# Search for a target Debye temperature among crystals of space group Imm2 that contain oxygen

This section searches 8 crystals of space group Imm2 that contain oxygen for a crystal with a Debye temperature of 260.8 K, allowing a deviation of 6.0 K. Calculations with MACE-MPA-0 in MACE 0.3.16 are carried out for one candidate after another.

From earlier calculations, the mean nearest-neighbour distance is known for every candidate. The values are shown below.

| candidate | mean nearest-neighbour distance (Å) |
|---|---|
| Mg2Zn2CdO5 | 2.02 |
| NaLaRu2O6 | 2.08 |
| Mg2SiH2O5 | 1.47 |
| Na2In2SeO3 | 2.26 |
| NaLi3Cu4O4 | 1.93 |
| HfTi2NbO8 | 1.96 |
| CaZn6O7 | 2.02 |
| ZrHfTiSiO8 | 1.89 |

Among crystals of space group Imm2 that contain oxygen, a larger mean nearest-neighbour distance has mostly gone with a lower Debye temperature in earlier results, and the search makes use of this. Starting with HfTi2NbO8, the search obtains a Debye temperature of 521.0 K. Since the result is above the target, a crystal with a larger mean nearest-neighbour distance is chosen next. This is Na2In2SeO3, whose mean nearest-neighbour distance is 2.26 Å, and its result is 258.2 K. This is close enough to the target of 260.8 K, and the search among the crystals ends here.